This section searches 12 crystals of space group Im-3m for one with a density of 13.52 g/cm³ to within 0.40 g/cm³, calculating the density of each candidate in turn with PBEsol in GPAW. Each candidate is listed with its mean atomic mass, which is already known.

| candidate | mean atomic mass (u) |
|---|---|
| Ti3Ru5 | 81.12 |
| Cs4Sn3PbF12 | 66.15 |
| V3Rh12Sb | 94.34 |
| K4MgNi3F12 | 29.24 |
| Al4CoNi3 | 42.87 |
| Cs4ZnCl6 | 73.61 |
| NiAu4 | 169.31 |
| NbV3Rh12 | 92.54 |
| Hf3NbAl12 | 59.51 |
| Ti3AlCu4 | 53.10 |
| Hg4Pt | 199.49 |
| NiHg4 | 172.21 |

Earlier results for crystals of space group Im-3m show that those with a higher mean atomic mass mostly have a higher density. This guides the choice of candidates. Starting with Cs4ZnCl6 gives 3.05 g/cm³. Too low. Moving to a higher mean atomic mass, Hg4Pt (199.49 u) is calculated next and gives 13.61 g/cm³. With a deviation from 13.52 g/cm³ inside the tolerance, this crystal is the one sought.